# Search over strain along [0001] under uniaxial stress for a target band gap in AlAgO2 (P6_3/mmc)

This section determines the strain along [0001] under uniaxial stress that gives AlAgO2 (P6_3/mmc) a band gap of 1.303 eV, within 0.010 eV, from MS-PBEl calculations in VASP. The available settings are limited to 0, +1, +2 and +3 %.

At +2 %, the first calculation yields 1.394 eV.

This is too high, and a single run does not show which way to go, so we add a run at +3 %. It gives 1.298 eV.

This value is within the tolerance, which ends the search.

Interpolation between the runs gives about +2.95 % as the setting for exactly 1.303 eV.